Out of 10 crystals of space group Cm, which one has a minimum direct gap of 2.026 eV (within 0.100 eV)? To find out, we calculated the minimum direct gap for the candidates one after the other, using HSE06@PBE in GPAW. Before these calculations, the crystal structures had been relaxed with PBEsol. To guide the search, the table shows the known mean atomic mass of each candidate.

| candidate | mean atomic mass (u) |
|---|---|
| Bi2Sb2Te5Se | 137.8 |
| Al3InAs4 | 61.9 |
| MgCd5TeSe5 | 92.4 |
| Y2HfSiO7 | 45.1 |
| Hg4Pb4SeS7 | 120.9 |
| Al3InCd2O8 | 39.2 |
| Y2AlGaP4 | 49.8 |
| Al3Ga5N8 | 33.9 |
| YAs3O8 | 36.8 |
| Al2In3BN6 | 41.1 |

For crystals of space group Cm, a higher mean atomic mass usually goes along with a smaller minimum direct gap, based on earlier results. This helped us choose the next candidate.

The first candidate is Y2AlGaP4, and its minimum direct gap comes out as 1.851 eV. This is lower than we want, so we went to Al2In3BN6, whose mean atomic mass of 41.1 u is lower. We get 2.015 eV. This matches 2.026 eV within the tolerance, so the search is over.